# Setting the band gap of Na2TaNbO6 (R3) through control of biaxial strain in the (0001) plane

At which biaxial strain in the (0001) plane the band gap of Na2TaNbO6 (R3) reaches 2.713 eV, within 0.010 eV, is determined below by a series of PBE calculations in CP2K 2026.2. The calculations used structures previously relaxed with PBEsol. The available runs are restricted to the settings -1, 0, +1 and +2 %.

The initial run is made at 0 % and gives 2.637 eV. The value is too low, but one run alone does not indicate the direction of change, so a second run follows at +2 %, giving 2.496 eV. The last two results, joined by a straight line, reach the target at roughly -1.1 %. At -1 %, the nearest available setting, the result is 2.714 eV. With 2.714 eV at -1 %, the target of 2.713 eV is met. In total, three runs were needed.